We have 11 crystals of two elements. We want one with a maximum zone-centre phonon frequency without LO shift of 740.1 cm⁻¹, give or take 30.0 cm⁻¹. Each candidate is calculated in turn with PBEsol in Quantum ESPRESSO.

For each candidate, the mean atomic mass is already known:

| candidate | mean atomic mass (u) |
|---|---|
| Hf2Hg (I4/mmm) | 186 |
| TaSi2 (I4/mmm) | 79 |
| BaHg (CsCl type) | 169 |
| SnO2 (P3_121) | 50 |
| Nb3Os (Pm-3n) | 117 |
| K2Pt (antifluorite) | 91 |
| Li2O (Pn-3m) | 10 |
| Nb3V (Pmma) | 82 |
| SiO2 (Pna2_1) | 20 |
| NiSb (NiAs type) | 90 |
| SrS2 (I4/mcm) | 51 |

For crystals of two elements, mean atomic mass and maximum zone-centre phonon frequency without LO shift tend to move in opposite directions. A higher mean atomic mass mostly means a lower maximum zone-centre phonon frequency without LO shift. This trend steers the search.

The first candidate is NiSb. Its maximum zone-centre phonon frequency without LO shift comes out as 266.7 cm⁻¹.

Too low. The next choice is SiO2, whose mean atomic mass is lower, at 20 u. Its result is 1178.6 cm⁻¹.

The linear estimate from the last two results is a mean atomic mass of about 54 u. Among the remaining candidates, SrS2 is nearest, with 51 u. The result is 482.0 cm⁻¹.

Drawing a straight line through the last two results gives about 40 u for the mean atomic mass. Of those left, SnO2 (50 u) is nearest: 757.8 cm⁻¹.

That crystal meets the target of 740.1 cm⁻¹. The search ends after four runs.